The task was to determine at which biaxial strain in the (001) plane SnO2 (rutile) has an in-plane stress of 2.4 GPa to within 0.5 GPa. I answered it with revTPSS runs in VASP. In this setup, runs are possible only at -1.6, -0.8, +0.8 and +1.6 %.

The first run, at -1.6 %, gave -4.9 GPa.

At this point the result is too low. I know that more stretching needs more tensile stress, so the next setting to try is +0.8 %. It gave 2.3 GPa. The result lies within the tolerance of the target, so no further runs are needed.